Which pressure puts the density of ZrVN2 (R-3m) at 7.037 g/cm³, within 0.009 g/cm³? Calculations with PBEsol in VASP settle it. Runs are only available at 0, 2, 4, 6 and 8 GPa.

Starting at 0 GPa: 6.983 g/cm³. Pressure raises the density. With the current value too low, that points to 2 GPa, and the run there gives 7.031 g/cm³. This is within the tolerance, and the search is done.